# Finding a crystal with a set elastic constant C13 among crystals of space group R-3m that contain oxygen

Of 11 crystals of space group R-3m that contain oxygen, we looked for one with an elastic constant C13 of 109 GPa to within 5 GPa, calculating the elastic constant C13 with SevenNet-l3i5 in SevenNet for one candidate at a time. Each candidate's formation energy, taken from earlier calculations, is given in the table.

| candidate | formation energy (eV/atom) |
|---|---|
| Zr4GeO10 | -2.8098 |
| Sn2CO | 0.2739 |
| AlGa3Ag4O8 | -1.4138 |
| Pd3Bi2O2 | -0.2442 |
| HfGeO4 | -2.1976 |
| LaTaTe2O2 | -1.4882 |
| LaTaSe2O2 | -1.7146 |
| Mg3Zn2O5 | -2.1395 |
| ZrNbO4 | -2.7415 |
| LaTaS2O2 | -1.8573 |
| Mg2AlGa3O8 | -2.3360 |

In earlier results for crystals of space group R-3m that contain oxygen, the elastic constant C13 was mostly lower when the formation energy was higher. The candidates were chosen with this in mind.

The elastic constant C13 of ZrNbO4, the first candidate, was 219 GPa. Too high: the next choice was Pd3Bi2O2, whose formation energy was higher at -0.2442 eV/atom. The result was 68 GPa. This was too low, so the next candidate had a lower formation energy: AlGa3Ag4O8, at -1.4138 eV/atom. It gave 81 GPa. To bring the value up, we picked Mg3Zn2O5, with a lower formation energy of -2.1395 eV/atom, and obtained 89 GPa. Too low: the next choice was Mg2AlGa3O8, whose formation energy was lower at -2.3360 eV/atom. The result was 93 GPa. The results from five runs and the search rule narrowed the formation energy of the wanted crystal to between -2.7415 eV/atom and -2.3360 eV/atom. No untried candidate fell inside those bounds, so the search ended without a find. The closest value obtained was 93 GPa, for Mg2AlGa3O8.